Matching a required formation energy within a set of crystals that contain silicon

The search covers 10 crystals that contain silicon and stops at one whose formation energy is −2.019 eV/atom, within 0.090 eV/atom. Calculations use PBE in the unnamed code, one candidate per run.

Earlier calculations give the volume per atom of each candidate, listed below.

| candidate | structure | volume per atom (Å³) |
|---|---|---|
| SnSiO4 | Cmmm | 10.2 |
| Y2Si2O7 | P2_1/m | 13.2 |
| SiPb3 | R3m | 37.3 |
| NiPtSi2 | Pmn2_1 | 13.9 |
| TaWSi2Ge2 | Amm2 | 15.0 |
| Co5Ru3Si2Ge2 | Pmm2 | 12.3 |
| VCo2Si | Heusler | 11.4 |
| Si4Ge4SnC | Imm2 | 20.6 |
| SiGe2Sn3C2 | Cmm2 | 20.4 |
| Mn4SiGe3 | R3 | 13.0 |

Among crystals that contain silicon, a larger volume per atom mostly goes with a higher formation energy, according to earlier results. This guides the choice of candidates.

1. The first run, for TaWSi2Ge2, yields a formation energy of −0.189 eV/atom.
2. To lower the result, the search moves to a smaller volume per atom, choosing SnSiO4 (10.2 Å³). Its result is −1.966 eV/atom.

That is within the tolerance, which ends the search with this crystal.